We want to find the strain along [0001] under uniaxial stress that brings the band gap of TiSi6C7 (R3m) to 0.401 eV, with a tolerance of 0.006 eV, using GFN1-xTB calculations in tblite. Only the settings -1.5, -0.75, 0, +0.75 and +1.5 % are open to calculation, so the search proceeds over this list alone.

At -1.5 %, the starting point, the result is 0.453 eV.

With the first setting taken from one end of the range, the value it gives is too high, and so the search can only continue in one direction. Moving on to 0 %, we obtain 0.397 eV. The result lies within the tolerance, and the search for 0.401 eV is complete after two runs.